Here the search runs over 10 crystals of two elements. The aim is a minimum optical phonon frequency of 119.6 cm⁻¹, within 5.0 cm⁻¹, and each candidate is calculated separately with PBE in Quantum ESPRESSO 7.5. For each candidate, the volume per atom is already known from previous calculations, and the table below gathers them.

```
candidate,volume per atom (Å³)
LiCl (NiAs type),17.02
TiCu (WC type),14.43
NbZn2 (cubic Laves),15.14
TaMo (Cmmm),16.90
Cs2Te (antifluorite),60.69
Y2O3 (R-3c),14.78
Hf2Pd (I4/mmm),19.61
Rb2Se (antifluorite),44.55
ScN (P6_3/mmc),13.51
NaPb3 (Cu3Au type),30.23
```

The choice is guided by what earlier results show for crystals of two elements: a larger volume per atom usually comes with a lower minimum optical phonon frequency.

The first candidate is NbZn2, whose minimum optical phonon frequency comes out as 98.8 cm⁻¹. The value falls short, so we pick TiCu, whose volume per atom is smaller at 14.43 Å³. It yields 117.5 cm⁻¹. With this, the crystal that matches the target of 119.6 cm⁻¹ has been found.